How the share of S replaced by Te can be chosen to give Zn4SeS3 (Amm2) a required lattice parameter c

We wish to determine the share of S replaced by Te that brings the lattice parameter c of Zn4SeS3 (Amm2) to 11.01 Å, to within 0.05 Å. The calculations are made in LAMMPS with Stillinger-Weber. It should be kept in mind that runs are possible at 0, 33.3, 66.7 and 100 % and at no other settings.

To begin with, we try 66.7 %, and the result is 11.78 Å.

We are above the target, and from one result we cannot yet tell the direction. We therefore calculate at 100 % as well, with the result 12.01 Å.

The change went the wrong way. A run on the other side, at 0 %, yields 11.03 Å.

The value agrees with the target of 11.01 Å within the tolerance, which concludes the search after three runs.